# Screening films with (11-20) faces for a target surface energy

Target: a surface energy of 0.5 J/m², within 0.1 J/m², among 14 films with (11-20) faces. Each candidate is calculated separately with PET-OMAD-S in UPET 0.3.1. The table lists the mean nearest-neighbour distance of each candidate, known from previous calculations.

| candidate | crystal structure | film | mean nearest-neighbour distance (Å) |
|---|---|---|---|
| GaIn2SbAs2(11-20) | P3m1 | 8.6 Å | 2.5773 |
| CaMgTe2(11-20) | P3m1 | 4.7 Å | 2.9457 |
| HfMoN2(11-20) | P-6m2 | 7.4 Å | 2.1062 |
| TaNbN2(11-20) | P-6m2 | 4.5 Å | 2.0314 |
| Al3CuPt(11-20) | P3m1 | 8.4 Å | 2.4836 |
| Si3C(11-20) | R3m | 6.7 Å | 1.9832 |
| Ga2Te3(11-20) | R-3m | 6.1 Å | 2.6981 |
| TaS(11-20) | WC type | 6.5 Å | 2.4524 |
| SrPtAs(11-20) | P6_3/mmc | 4.2 Å | 2.6101 |
| Cd2TeSe(11-20) | P3m1 | 8.9 Å | 2.6380 |
| IrRu(11-20) | WC type | 8.2 Å | 2.5728 |
| GaInSbP(11-20) | P3m1 | 8.4 Å | 2.4895 |
| ZrTiN2(11-20) | R-3m | 9.4 Å | 2.0818 |
| GaP(11-20) | wurtzite | 5.7 Å | 2.3239 |

Guide for the choice: in earlier results for films with (11-20) faces, those with a larger mean nearest-neighbour distance mostly have a lower surface energy.

Starting with GaP(11-20), the calculated surface energy is 0.8 J/m². Too high. Going to a larger mean nearest-neighbour distance, I picked TaS(11-20) (2.4524 Å), which gives 1.2 J/m². Against the rule of thumb, TaS(11-20) moved away from the target. Mean nearest-neighbour distance is a guide, not the whole story. To bring the value down, the next candidate has a larger mean nearest-neighbour distance: Cd2TeSe(11-20) (2.6380 Å). The result is 0.2 J/m². A straight line through the last two results puts the target at a mean nearest-neighbour distance of about 2.5823 Å. Among the remaining candidates, GaIn2SbAs2(11-20) comes nearest, at 2.5773 Å. It gives 0.4 J/m². That matches the target of 0.5 J/m², and the search is done after four runs.